**Which biaxial strain in the (111) plane gives Sn (diamond) the wanted volume per atom**

The question was at which biaxial strain in the (111) plane the volume per atom of Sn (diamond) reached 34.161 Å³, within 0.040 Å³. We answered it with LDA calculations in VASP 6.6.1. Runs were possible only at -1, -0.5, 0, +0.5 and +1 %.

A first run at 0 % came out at 33.960 Å³. So far the result was too low. It is known that stretching a crystal usually gives it more volume. That pointed to +0.5 % as the next setting. The run gave 34.172 Å³.

This was within the tolerance. The search stopped. The runs, interpolated, put exactly 34.161 Å³ at about +0.474 %.